Aim: find which of 15 crystals that contain zinc reaches a volume per atom of 31.02 Å³, give or take 0.80 Å³. Method PBE+D3(BJ), program SIESTA, one crystal at a time. I already have the mean atomic mass for each of them:

| candidate | structure | mean atomic mass (u) |
|---|---|---|
| MgZn3Te4 | Pmm2 | 91 |
| ZnCdO2 | P3m1 | 52 |
| CdZnS2 | P-4m2 | 60 |
| MgZn2CdO4 | Pm | 41 |
| ZnIn4HgS8 | F-43m | 70 |
| ZnSiN2 | R-3m | 30 |
| ZnCdHgSe3 | P3m1 | 103 |
| MgZn6O7 | Imm2 | 38 |
| ZnCdHgS3 | P3m1 | 79 |
| MgZnAl3GaO8 | R3m | 26 |
| Mg2Zn2Cd2SO5 | Cm | 43 |
| ZnSn3O4 | Pmm2 | 61 |
| MgZn2CdTe4 | Pmm2 | 97 |
| MgZn3Se4 | Pmm2 | 67 |
| ZnIn2Se4 | Ama2 | 87 |

I go by a trend from earlier results for crystals that contain zinc: the ones with a higher mean atomic mass mostly also have a larger volume per atom.

I start with CdZnS2: 22.54 Å³. Below target, so I go to MgZn3Te4, with a higher mean atomic mass of 91 u, and get 30.33 Å³. This is the crystal sought. Search finished after two runs.